Tuning the transverse speed of sound of Al2B3P5 (Cm) by share of P replaced by As

At which share of P replaced by As does Al2B3P5 (Cm) have a transverse speed of sound of 4.59 km/s, within 0.07 km/s? To be answered by PET-MAD-S 1.6+D3(BJ) calculations in UPET 0.3.1. Runs are available only at 40, 60, 80 and 100 %.

Initial setting 100 %, result 4.02 km/s. Result of the first run is below the target. That run already sat at the limit of the range, so the search can only move one way. 80 % gives 4.18 km/s. From a linear fit to the last two runs, target near 29 %. Closest setting 40 % gives 4.75 km/s. A line through the last two results gives about 51 %. Nearest setting is 60 %, result 4.39 km/s. The two neighbouring settings 40 % and 60 % bracket the target of 4.59 km/s, yet both results are outside the tolerance, so the search stops here. Nearest result: 4.75 km/s, for 40 %. Linear estimate of where the target would be reached: 49 %.